The search covers 14 crystals of space group Cmmm. The goal is a longitudinal speed of sound of 6.870 km/s within 0.070 km/s, calculated for each candidate in turn with MACE-MPA-0 in MACE 0.3.16.

Previous calculations supply the mean nearest-neighbour distance of all candidates, listed below.

| candidate | mean nearest-neighbour distance (Å) |
|---|---|
| ScPO4 | 1.767 |
| ErWO4 | 2.036 |
| BaSr2Sn3O9 | 2.223 |
| CoW7 | 2.708 |
| NbOsO4 | 2.026 |
| TiNbS4 | 2.404 |
| Co3Ru | 2.554 |
| TaMo | 2.747 |
| SrPd4Pt | 2.785 |
| Fe2CoCu | 2.525 |
| BiAsO4 | 1.947 |
| NbRuO4 | 2.033 |
| TaCrO4 | 1.999 |
| TaNbO4 | 2.020 |

We pick candidates with a simple rule that holds for crystals of space group Cmmm: a larger mean nearest-neighbour distance usually comes with a lower longitudinal speed of sound. The search begins with CoW7. The calculation yields a longitudinal speed of sound of 5.035 km/s. Too low, so you choose BaSr2Sn3O9, whose mean nearest-neighbour distance is smaller at 2.223 Å. The calculation gives 6.248 km/s. A straight line through the two latest results reaches the target at a mean nearest-neighbour distance of about 1.974 Å. The best match left is TaCrO4 (1.999 Å), and it yields 6.822 km/s. That matches the target of 6.870 km/s, and the search ends after three runs.